### Which of the films that contain cobalt meets a target net spin moment per atom

This search looks for a net spin moment per atom of 1.048 μB, within 0.060 μB, among 13 films that contain cobalt, calculating one candidate at a time with PBE in GPAW 26.7.0.

Earlier calculations give the density of states near the Fermi level of each candidate:

| candidate | crystal structure | film | DOS within 0.2 eV of the Fermi level (states/eV per atom) |
|---|---|---|---|
| Co2RhRu(110) | P4/mmm | 7.4 Å | 1.691 |
| Al3In2Co5Cu5(100) | – | 7 Å, In at the surface | 0.902 |
| Co2Rh(010) | Immm | 3.6 Å | 1.260 |
| Co4Ir(100) | C2/m | 7.3 Å | 1.350 |
| Co2PdRuSi4(100) | – | 9 Å, Pd at the surface | 0.618 |
| Al2CoPt(110) | P4/mmm | 8.5 Å | 0.454 |
| LiCoAs(100) | P4/nmm | 5.6 Å | 0.638 |
| Al3CoNi2(010) | Cmmm | 6.1 Å | 0.496 |
| FeCo2Pt3(010) | C2/m | 7.6 Å | 1.131 |
| TiAlCo2(110) | P4/mmm | 8.3 Å | 0.519 |
| CoNiSi(110) | half-Heusler | 7.6 Å | 1.060 |
| CoNi3Pt2(100) | C2/m | 19.2 Å | 1.343 |
| CoNiCu(11-20) | P3m1 | 5.0 Å | 1.146 |

The choice draws on earlier results for films that contain cobalt: there, a higher density of states near the Fermi level usually comes with a larger net spin moment per atom.

1. The search starts with Co2PdRuSi4(100), which gives 0.138 μB.
2. Since the result lies below the target, Co2Rh(010) comes next, with a higher density of states near the Fermi level of 1.260 states/eV per atom. Its value is 1.633 μB.
3. By a linear estimate from the last two results, the target lies near a density of states near the Fermi level of 1.009 states/eV per atom. The closest candidate left is CoNiSi(110) (1.060 states/eV per atom), which yields 0.298 μB.
4. Drawing a straight line through the two latest points gives a density of states near the Fermi level near 1.172 states/eV per atom, so CoNiCu(11-20) (1.146 states/eV per atom) is next. It gives 0.840 μB.

The search closes here. From the results and the rule used to pick candidates, the wanted density of states near the Fermi level lies between 1.146 states/eV per atom and 1.260 states/eV per atom, and none of the untried crystals has a value in that range. Closest so far: CoNiCu(11-20), with 0.840 μB.